### On the pressure at which AlB5N6 (Amm2) attains a set band gap

Sought: the pressure at which the band gap of AlB5N6 (Amm2) reaches 2.08 eV, within 0.03 eV. This is answered by calculations with PBE+D3(BJ) in VASP. Only the settings 0, 1.5, 3 and 4.5 GPa can be used for runs.

First, 0 GPa is tried, giving 2.27 eV. The result from the first run, made at one end of the settings, is too high. The search is thus confined to one side, and 1.5 GPa follows. The value obtained is 2.07 eV.

The target of 2.08 eV is met within the tolerance. The search is complete after two runs. For exactly 2.08 eV, interpolation gives about 1.42 GPa.